Using GPAW with GLLB-SC, we go through 15 crystals that contain molybdenum, one at a time, to find a minimum direct gap of 2.02 eV within 0.04 eV. The geometries used here come from an earlier relaxation with PBE+D3(BJ). For every candidate, the mean atomic mass is already known and listed here.

```
candidate          mean atomic mass (u)
W3MoSe4S4 (P3m1)                   91.0
WMoSe2S2 (P-6m2)                   83.6
W2Mo2TeSe7 (P3m1)                 103.3
Mo4TeSe6S (Pm)                     84.8
WMoS4 (Pmma)                       68.0
MoTeS (P-3m1)                      85.2
TiMoN2F4 (Amm2)                    31.0
W3MoS8 (Pmm2)                      75.3
MoTeSe (Pmma)                     100.8
WMoS4 (Pmmn)                       68.0
WMo3S8 (Pmm2)                      60.7
Mo2Se3S (Pmn2_1)                   76.8
Mo2Te3Se (P3m1)                   108.9
WMoTe2S2 (P3m1)                    99.9
MoS2 (P6_3/mmc)                    53.4
```

We let earlier results for crystals that contain molybdenum guide the choice. In those, the ones with a higher mean atomic mass mostly have a smaller minimum direct gap. We start with MoTeSe, whose minimum direct gap comes out as 1.14 eV. We need to go up, so we try a lower mean atomic mass: WMoS4 (Pmma) at 68.0 u, which gives 1.81 eV. From a straight line through the last two points, the target should sit at a mean atomic mass of about 57.7 u. WMo3S8, at 60.7 u, is the closest one left and gives 1.79 eV. The result for WMo3S8 moved away from the target, against the rule of thumb, so the mean atomic mass is not all that counts. The search goes on. With the result below the target, the next choice is MoS2, which has a lower mean atomic mass of 53.4 u. Its result is 2.03 eV. This crystal is the one we were looking for, and the search stops here.